## Adjusting biaxial strain in the (0001) plane to reach a set minimum direct gap for GaAlN2 (P3m1)

The aim is to find the biaxial strain in the (0001) plane at which the minimum direct gap of GaAlN2 (P3m1) comes to 2.77 eV, within 0.01 eV, using PBE calculations in VASP. The accessible settings are limited to -1.5, -0.75, 0, +0.75 and +1.5 %, and no intermediate values can be run.

The first run, at 0 %, gives 2.70 eV. A second run at -1.5 % is needed, as the value is too low and one point does not show the direction. It gives 2.76 eV. That result lies within the tolerance, so the search stops here after two runs.